The question here is which of 10 crystals of space group Pm-3m that contain carbon has an elastic constant C11 of 314.6 GPa to within 20.0 GPa. We calculate the elastic constant C11 candidate by candidate with PET-OMAD-S, using UPET. For reference, the table below lists the mean nearest-neighbour distance of each candidate, taken from earlier calculations.

```
candidate  mean nearest-neighbour distance (Å)
Ti4CN3                                  2.1113
Y3PbC                                   2.6296
HfV3C4                                  2.1326
Sc3AlC                                  2.4186
YRh3C                                   2.2300
Sc3TlC                                  2.4356
Y3TlC                                   2.6315
Ti3InC                                  2.2735
HfNb3CN3                                2.2120
Zr4C3N                                  2.3186
```

Earlier work on crystals of space group Pm-3m that contain carbon shows that their mean nearest-neighbour distance and elastic constant C11 mostly move in opposite directions: a larger mean nearest-neighbour distance tends to mean a lower elastic constant C11. This informs our choice. The search starts with Ti3InC, which gives 283.4 GPa. To bring the result up, we pick a crystal with a smaller mean nearest-neighbour distance, namely HfNb3CN3 (2.2120 Å), and obtain 614.5 GPa. A straight line through the last two results puts the target at a mean nearest-neighbour distance of about 2.2677 Å. Of the candidates left, YRh3C comes nearest, with 2.2300 Å, and it gives 324.1 GPa. That result lies within the tolerance, which makes this crystal the one sought. The search took three runs in total.